# Screening of crystals that contain platinum for a target band gap

Calculations with HSE06 in VASP 6.6.1 are used to find, among 8 crystals that contain platinum, a crystal whose band gap equals 0.51 eV to within 0.06 eV. Only one candidate is calculated at a time. All calculations were performed on structures previously relaxed with r2SCAN. The following table gives the known mean atomic mass of each candidate.

<table>
<tr><th>candidate</th><th>structure</th><th>mean atomic mass (u)</th></tr>
<tr><td>Li3Fe3PtO8</td><td>R-3m</td><td>34.1</td></tr>
<tr><td>AuPt3</td><td>Cmmm</td><td>195.6</td></tr>
<tr><td>PtSnS4</td><td>P2/m</td><td>73.7</td></tr>
<tr><td>PtSnTe4</td><td>P2/m</td><td>137.4</td></tr>
<tr><td>TiPt2SnS8</td><td>C2/m</td><td>67.8</td></tr>
<tr><td>Pt2BiN3</td><td>P2_1</td><td>106.9</td></tr>
<tr><td>PtSnSe4</td><td>P2/m</td><td>104.9</td></tr>
<tr><td>PtSnO4</td><td>P2/m</td><td>63.0</td></tr>
</table>

For crystals that contain platinum, a higher mean atomic mass has been found in earlier results to go mostly with a smaller band gap, and the selection was guided accordingly. A first calculation is performed for Li3Fe3PtO8 and yields a band gap of 2.44 eV. Since the value is too high, the search moves to a higher mean atomic mass. For Pt2BiN3, with 106.9 u, 0.00 eV is obtained. Based on a straight line through the last two values, the target lies at a mean atomic mass of approximately 91.7 u. The closest candidate not yet calculated is PtSnSe4, at 104.9 u, and its result is 0.00 eV. This result is too low, so a crystal with a lower mean atomic mass is taken next: PtSnS4, with a mean atomic mass of 73.7 u. It gives 0.50 eV. As this value lies within the tolerance of the target, the search among the crystals was concluded with this candidate.